The task is to find, among 15 crystals that contain scandium, a crystal with a band gap of 2.395 eV, within 0.200 eV. The band gap is computed for one candidate after another, using LDA in ABINIT. The geometries used here come from an earlier relaxation with PBEsol.

For all candidates, the mean atomic mass is known in advance. The values are as follows.

```
candidate,mean atomic mass (u)
Sc3InC (Pm-3m),52
Sc2HfSiO7 (Cm),37
Sc2O3 (R-3c),28
ScAl2InN4 (P3m1),34
Sc2WN2O2 (P-6m2),48
Sc3InN4 (Pmmn),38
ScF3 (R-3c),25
ScAl4BN6 (P3m1),21
ScGaO3 (R3c),33
ScAlP2 (P3m1),33
ScN (P6_3/mmc),29
ScAl3O6 (R3),22
Y3ScAg4 (Im-3m),93
ScAuO2 (P6_3/mmc),68
YScTa2O8 (P2),52
```

Earlier results give us a guide for crystals that contain scandium. In them, the mean atomic mass and the band gap mostly move in opposite directions. So a higher mean atomic mass points to a smaller band gap.

Step 1: calculate Sc3InC. The result is 0.000 eV. The result falls short of the target. The next candidate should have a lower mean atomic mass. We take ScN, whose mean atomic mass is 29 u, and obtain 0.302 eV. The last result lies below the target. We pick ScAl4BN6, since its mean atomic mass of 21 u is lower. Its result is 2.315 eV. The tolerance is met. We have found the crystal after three runs.